The aim here is to find which of 12 crystals of space group Cmcm has a volume per atom of 7.06 Å³ within 1.00 Å³, calculating the volume per atom with PBE in the unnamed plane-wave code for one candidate at a time. The following table gives the known mean atomic mass of each candidate.

| candidate | mean atomic mass (u) |
|---|---|
| SiBi2Te5 | 136 |
| SbS | 77 |
| Ca | 40 |
| Al6W | 49 |
| MgO | 20 |
| BeB | 10 |
| CdP | 72 |
| PdC | 59 |
| MgC | 18 |
| BiS | 121 |
| NaPd | 65 |
| Sn2As | 104 |

Among crystals of space group Cmcm, a higher mean atomic mass has mostly gone along with a larger volume per atom in earlier results, which served as a guide in this search.

The search begins with SbS, which gives a volume per atom of 23.75 Å³. The value is too high, which points to a crystal with a lower mean atomic mass, and BeB, whose mean atomic mass is 10 u, yields 7.36 Å³. This is the crystal the search was looking for, so no further candidates were examined.